## Setting the biaxial strain in the (001) plane to match a wanted volume per atom for Ti3AlN (Pm-3m)

This search looks for the biaxial strain in the (001) plane that brings the volume per atom of Ti3AlN (Pm-3m) to 13.88 Å³ within 0.01 Å³, using GPAW 26.7.0 with PBEsol. The set of settings that can be run is fixed to -0.75, 0, +0.75 and +1.5 %.

Running at 0 % first, we obtain 13.70 Å³.

Running +1.5 % next gives 13.88 Å³. This setting was chosen because the value was too low and stretching a crystal usually gives it more volume.

This is within the tolerance of the target, so the search stops here.